In this exercise we ask at which biaxial strain in the (11-20) plane the volume per atom of TaNbC (P-3m1) reaches 13.57 Å³, within 0.03 Å³. We answer the question with LDA calculations in SIESTA 5.4.2. For this task, the runs have been set up at -1.5, -0.75, 0, +0.75 and +1.5 % and at no other settings.

We begin with a run at 0 %, which gives 13.44 Å³. Since the value is too low and stretching a crystal usually gives it more volume, there is no need to test settings on the other side. The next run, at +0.75 %, produces 13.58 Å³. This lies within the tolerance of the target, so the search ends here.